Finding the right pressure for a chosen minimum direct gap in ZnBeGe2N4 (I-4)

We want the pressure at which ZnBeGe2N4 (I-4) has a minimum direct gap of 2.669 eV, to within 0.006 eV, and we find it with LDA calculations in GPAW 26.7.0. These calculations start from structures that had already been relaxed with another method, r2SCAN. Runs are possible at 0, 1.5, 3 and 4.5 GPa, and at no other settings.

We start at 0 GPa and get 2.539 eV.

The opening run sat at one end of the range of settings, and its value was too low. With only one direction left to explore, we move to 1.5 GPa, which produces 2.582 eV.

The linear estimate from the last two runs is about 4.5 GPa. The nearest setting to that is 4.5 GPa, and the run there gives 2.666 eV.

With this result inside the tolerance, the search is complete after three runs.